This brief looks for the biaxial strain in its plane at which ZnCd2Cl6 (single layer) has a band gap of 4.157 eV, to within 0.010 eV. The calculations use WC and are run with SIESTA. For reference, the available settings are 0, +1.2, +2.4 and +3.6 %, and no others.

At 0 %, the first calculation yields 4.273 eV.
A value above the target at the outermost setting leaves settings on one side only. The next, +1.2 %, yields 4.227 eV.
The last step went the right way but not far enough, so the next run is at +2.4 %, further on. It gives 4.161 eV.
The result meets the target within the tolerance, which ends the search after three runs.